LaPd3B (Pm-3m) with the pressure varied to match a required volume per atom

Using PBE in Quantum ESPRESSO 7.5, we searched for the pressure at which the volume per atom of LaPd3B (Pm-3m) equalled 16.285 Å³ within 0.080 Å³. The available settings were 0, 4, 8 and 16 GPa, and no calculations were made between or beyond them.

The first run, at 0 GPa, gave 17.211 Å³. At this stage the value was too high. It is known that pressure lowers the volume per atom. The search therefore continued with 4 GPa, and the result was 16.718 Å³. The linear estimate from the last two runs was about 7.5 GPa. The closest setting available was 8 GPa, and it gave 16.293 Å³. This was within the tolerance of the target, and the search ended after three runs.